### Matching the volume per atom of ZrN (NiAs type) to a goal through the biaxial strain in the (0001) plane

Using PBE in Quantum ESPRESSO 7.5, we look for the biaxial strain in the (0001) plane that brings the volume per atom of ZrN (NiAs type) to 11.822 Å³, with a tolerance of 0.040 Å³. The available settings are limited to -4.5, -3, -1.5 and 0 %.

We start at 0 % and get 12.121 Å³. Our current value is too high, and stretching a crystal usually gives it more volume. The search therefore moves to −3 %, which gives 11.585 Å³.

The last two runs, joined by a straight line, put the target at roughly −1.7 %. At −1.5 %, the closest setting to that, the result is 11.846 Å³. The result is close enough to the target, so we are done after three runs.

The table below lists all the runs described above, in the order in which they were made.

```
strain (%)  volume per atom (Å³)
0                         12.121
−3                        11.585
−1.5                      11.846
```